Problem: 17 crystals of space group P4/mmm that contain silver are candidates for a maximum zone-centre phonon frequency without LO shift of 347 cm⁻¹, within 30 cm⁻¹. We calculate them one by one with MACE-MPA-0 in MACE 0.3.16.

Known beforehand is the mean atomic mass of every candidate:

```
candidate  mean atomic mass (u)
InAg6Sn                  110.09
Ti2GaAgO6                 36.93
V3Zn8Ag                   65.31
Mn3Cu5Ag2                 69.83
Al2CoAg                   55.19
Co2AgW                   102.39
AgRh3                    104.15
Mn2NiAg                   69.11
Y3Zn2Ag                   84.22
Mn3Al5Ag2                 51.55
LiAlAg2                   62.42
InAgO                     79.56
Hf2Ag2O5                  72.52
Cs2AgSbI6                125.69
MnAl2Ag                   54.19
TaCo2Ag                  101.67
LaV2AgO6                  44.47
```

Earlier results for crystals of space group P4/mmm that contain silver show mean atomic mass and maximum zone-centre phonon frequency without LO shift mostly moving in opposite directions: a higher mean atomic mass, a lower maximum zone-centre phonon frequency without LO shift. The next candidate is chosen accordingly.

Calculating Ti2GaAgO6 first yields a maximum zone-centre phonon frequency without LO shift of 778 cm⁻¹.

To bring the value down, we choose a higher mean atomic mass. TaCo2Ag has 101.67 u and gives 237 cm⁻¹.

A linear estimate places the target at about 88.51 u in mean atomic mass. Of the remaining crystals, Y3Zn2Ag (84.22 u) is nearest. Result: 131 cm⁻¹.

The value for Y3Zn2Ag is further off than before, against the rule of thumb. Mean atomic mass is not all that matters, and the search continues. Since the value is too low, Al2CoAg follows, its mean atomic mass being lower at 55.19 u. It yields 344 cm⁻¹.

This is the one looked for. It agrees with 347 cm⁻¹ within the tolerance.